Target: electronic permittivity of GeO2 (rutile) equal to 3.93 within 0.01, varying biaxial strain in the (110) plane. Method r2SCAN, code unnamed. The setting can only take the values -2.25, -1.5, -0.75 and 0 %.

At 0 % the result is 4.01.

Too high at the extreme setting means the remaining settings are all on one side. The next run uses −1.5 % and returns 3.90.

The last two runs, joined by a straight line, reach the target at roughly −1.09 %. At −0.75 %, the nearest possible setting, the result is 3.95.

Neither −1.5 % nor −0.75 % gets within the tolerance, although the two are neighbours and their results enclose 3.93. Closest: −0.75 % (3.95). If the value varied linearly between them, the target would be reached at about −1.05 %.